# A target formation energy among crystals that contain scandium

Sought: a crystal among 11 crystals that contain scandium with a formation energy of -1.0625 eV/atom, to within 0.0600 eV/atom. Calculations use LDA in ABINIT, one candidate after another. Known for all candidates is the mean atomic mass, listed here:

```
candidate,structure,mean atomic mass (u)
Sc2Fe,I4/mcm,49
Sc3PbB,Pm-3m,71
Sc2AlIn3N6,P31m,45
ScAl2InO6,R3,31
YScAlN3,P3m1,34
YSc2Ga2N5,Imm2,39
Sc2AlN3,P-3m1,26
ScAlPd2,Heusler,71
Sc8AlInN10,P2/m,32
Sc6InSnC2,Fm-3m,53
Li3ScPd4,Im-3m,61
```

Earlier results for crystals that contain scandium show that those with a higher mean atomic mass mostly have a higher formation energy, and this guides the choice.

The first candidate is Sc6InSnC2, and its formation energy comes out as -0.8439 eV/atom. The result is too high. Next is Sc2Fe, whose mean atomic mass is lower at 49 u, and it gives -0.1366 eV/atom. Sc2Fe goes the wrong way, which shows that mean atomic mass is not all that matters. The search continues from here. Since the value is too high, ScAl2InO6 follows, with its lower mean atomic mass of 31 u. The result is -3.1453 eV/atom. A linear estimate puts the target near a mean atomic mass of 43 u, so Sc2AlIn3N6, the nearest remaining at 45 u, comes next. The result is -1.0281 eV/atom. It is therefore the crystal that was sought, and no further candidates need checking.